For WSe2 (P6_3/mmc), the lattice parameter a depends on the share of Se replaced by Te. Runs with r2SCAN+rVV10 in the unnamed plane-wave code find the share of Se replaced by Te that gives 3.471 Å, within 0.010 Å. The available settings are 0, 12.5, 62.5, 75 and 100 %. No other setting can be run.

Start at 0 %. The run gives 3.300 Å. Run 1 was at an end of the available range. The value was too low. The search continues on the one remaining side. Setting 12.5 % gives 3.327 Å. Drawing a straight line through the last two results points to about 79 %. The next run is at 75 %, the nearest possible. It gives 3.476 Å. The target 3.471 Å is met within the tolerance. The search ends here.